We look for the biaxial strain in the (001) plane that gives GeSnO2 (P4mm) a maximum zone-centre phonon frequency without LO shift of 443.10 cm⁻¹, within 4.00 cm⁻¹. Each run is an rVV10 calculation in the unnamed code. Runs were possible at a fixed set of settings only. These were -4.5, -3, -1.5 and 0 %.

At -3 %, the calculation gives 494.28 cm⁻¹. That is too high. One run does not show which way to go, so we try -1.5 %. It gives 468.26 cm⁻¹. A linear estimate from the last two results points to about 0.0 %. We run the closest setting, 0 %, and get 442.78 cm⁻¹. The target is reached, and the search ends after three runs.